For HfMoN2 (P-6m2), the aim is a change in volume per atom of -2.960 %, within 0.100 %. The pressure is varied, and each setting is calculated with PBE in GPAW. The accessible settings are limited to 3, 6, 9 and 12 GPa.

A first run at 12 GPa gives -3.771 %. The opening run, at an outermost setting, returned a value below the target. All remaining candidates lie on one side of it. The search continues with 6 GPa, which gives -1.982 %.

The last two runs define a straight line that meets the target at roughly 9.3 GPa. The setting 9 GPa lies closest to this. It gives -2.898 %. With this value the target is reached within the tolerance. The search is complete.

The table below lists all runs described above. They appear in the order in which they were made.

| pressure (GPa) | change in volume (%) |
|---|---|
| 12 | -3.771 |
| 6 | -1.982 |
| 9 | -2.898 |